The question is simple to state: what biaxial strain in the (0001) plane gives EuZn2SeC (P3m1) a volume per atom of 17.88 Å³, to within 0.03 Å³? Calculations with MACE-MPA-0 in MACE 0.3.16 provide the answer. I can only run the calculation at the following settings: -3, -2, -1 and 0 %.

I begin at -1 %, which gives 17.70 Å³. My result is too low at this point. Since stretching a crystal usually gives it more volume, the next setting should be 0 %. It gives 17.90 Å³. With this I have reached 17.88 Å³ within the tolerance, after two runs in all. Between the runs, an interpolation places exactly 17.88 Å³ at roughly -0.10 %.